Adjusting the biaxial strain in the (0001) plane to obtain a chosen in-plane stress for GeC (P6_3mc)

This part of the report searches for the biaxial strain in the (0001) plane that gives GeC (P6_3mc) an in-plane stress of 7.335 GPa, within 0.900 GPa, based on calculations with r2SCAN in VASP 6.6.1. Only the settings -2, -1, +1 and +2 % were available for the runs.

A first run was made at +2 % and gave 9.177 GPa. Physics gives a clear hint here: more stretching needs more tensile stress. With the value too high, the next setting to try was -1 %, and it produced -5.295 GPa.

Since the results at -1 % and +2 % lie on either side of the target, the next step is +1 %, which lies between them and gives 4.883 GPa. Neither +1 % nor +2 % meets the tolerance, although the target of 7.335 GPa lies between their results and the two settings are neighbours. The closest result is 9.177 GPa, from +2 %. Drawing a straight line between both results gives about +1.6 % for the target.